Searching crystals of space group Pmm2 that contain silver for a wanted longitudinal speed of sound

Out of 9 crystals of space group Pmm2 that contain silver, we want the one with a longitudinal speed of sound of 4.07 km/s, within 0.04 km/s. Calculations use PET-OMat-S in UPET and treat one candidate at a time.

The mean nearest-neighbour distance of every candidate is already known from previous calculations. The values are collected here:

\begin{tabular}{lr}
\hline
candidate & mean nearest-neighbour distance (Å) \\
\hline
Ni2Cu3AgSn2 & 2.6730 \\
Zn3Ag3Sn2 & 2.8271 \\
InAg6Sn & 2.9320 \\
CoCu4Ag3 & 2.6327 \\
Cu5AgSn2 & 2.6675 \\
CoCuAgSn & 2.6568 \\
CoCuAg2 & 2.6768 \\
Zn3Ag3Ge2 & 2.7965 \\
Co2NiAg & 2.4968 \\
\hline
\end{tabular}

For crystals of space group Pmm2 that contain silver, earlier results suggest a simple rule: a larger mean nearest-neighbour distance usually means a lower longitudinal speed of sound. We let this rule steer the search.

We start with Zn3Ag3Ge2 and obtain 3.35 km/s. The result is below target, so CoCuAgSn, with a smaller mean nearest-neighbour distance of 2.6568 Å, is next. It gives 3.98 km/s. From the last two results, a linear estimate gives a mean nearest-neighbour distance of about 2.6368 Å. Among the crystals not yet calculated, CoCu4Ag3 is closest with 2.6327 Å. Its result is 4.07 km/s. The search ends here, since this is the crystal we wanted.